This entry records a search for the biaxial strain in the (001) plane at which Co2NiS4 (spinel) attains a density of 5.362 g/cm³ to within 0.010 g/cm³, using PBEsol in VASP. Calculations for this entry are available only at -3, -2, -1 and 0 %.

A first calculation at 0 % returns 5.207 g/cm³. So far the result is too low. It is known that stretching a crystal usually lowers its density, so -2 % is the natural next step, and it gives 5.326 g/cm³.

By a linear estimate from the last two runs, the target should lie near -2.6 %. Using the closest available setting, -3 %, gives 5.386 g/cm³. Although -3 % and -2 % are adjacent settings whose results enclose the target of 5.362 g/cm³, neither falls within the tolerance, so the search finds no match. Of the two, -3 % comes closest at 5.386 g/cm³. A linear interpolation between them suggests the target would be reached near -2.6 %.

The following table gathers all of these runs in the order in which they were carried out.

```
strain (%)  density (g/cm³)
0                     5.207
-2                    5.326
-3                    5.386
```